Bulk modulus across crystals that contain hydrogen: finding a match to the target

Here 10 crystals that contain hydrogen are screened for a bulk modulus of 31.3 GPa, with a tolerance of 1.0 GPa, by calculating one candidate after the other with PET-MAD-S 1.6 in UPET.

From earlier calculations, the mean nearest-neighbour distance of each candidate is already known:

| candidate | mean nearest-neighbour distance (Å) |
|---|---|
| SrCaH4 (Pmc2_1) | 2.350 |
| Ba4H3Cl4F (I-42m) | 2.844 |
| LiAgH3 (R3c) | 1.901 |
| KHBr2 (I4/mcm) | 2.131 |
| ScH2F (P4/mmm) | 1.964 |
| ScZrH4 (R-3m) | 2.074 |
| YH2F (P4/mmm) | 2.137 |
| SnH2 (fluorite) | 2.312 |
| LaH2F (P4/mmm) | 2.338 |
| BaSrH4 (P4/mmm) | 2.597 |

Since earlier results for crystals that contain hydrogen show that a larger mean nearest-neighbour distance mostly comes with a lower bulk modulus, that relation is used to decide which candidate to try. The search begins with ScZrH4, for which the bulk modulus is 89.2 GPa. As the result lies above the target, the search continues with BaSrH4, where the mean nearest-neighbour distance is larger at 2.597 Å, and obtains 30.8 GPa. This is the one we were after, which ends the search after two runs.